### Tuning the Young's modulus of Al2GaN3 (P3m1) by biaxial strain in the (0001) plane

The aim is to find the biaxial strain in the (0001) plane that brings the Young's modulus of Al2GaN3 (P3m1) to 292.5 GPa, within 0.4 GPa. Each run is a PBEsol calculation in Quantum ESPRESSO. For reference, the available settings are -3, -2, -1 and 0 %, and no others.

We begin at 0 %, which gives 286.1 GPa. Since the first run already used the outermost setting and fell short, only one side of the range is left to try. With −1 %, the value comes out at 289.8 GPa.

A linear estimate based on the two most recent runs points to about −1.7 %. Running at the nearest setting, −2 %, gives 292.5 GPa. This lies within the tolerance, so the search ends after three runs.